The effective electron mass should be 0.464 mₑ, within 0.020 mₑ. Candidates: 9 crystals that contain aluminium, calculated in turn with PBE+D3(BJ) in CP2K 2026.2. Geometry relaxation was done separately, with r2SCAN. Each candidate's minimum direct gap is already known from earlier calculations, as listed below.

| candidate | structure | minimum direct gap (eV) |
|---|---|---|
| Al2In3Sb5 | C2 | 0.35 |
| Al2Ga3Sb5 | C2 | 0.59 |
| MgAlInO4 | Imma | 2.67 |
| Rb2NaAlF6 | Fm-3m | 7.28 |
| Al2B3Sb5 | C2 | 1.33 |
| Al3SbAs2 | I-4m2 | 1.24 |
| Cs2NaAlF6 | Fm-3m | 7.15 |
| K2NaAlF6 | Fm-3m | 7.33 |
| AlGa4As5 | R3m | 0.64 |

Earlier results for crystals that contain aluminium show that those with a larger minimum direct gap mostly have a larger effective electron mass. This guides the choice of the next candidate.

1. Run 1, Al2Ga3Sb5: 0.037 mₑ.
2. The result is too low. Moving to a larger minimum direct gap, Cs2NaAlF6 at 7.15 eV gives 0.463 mₑ.

This crystal is the one that was looked for, and the search ends.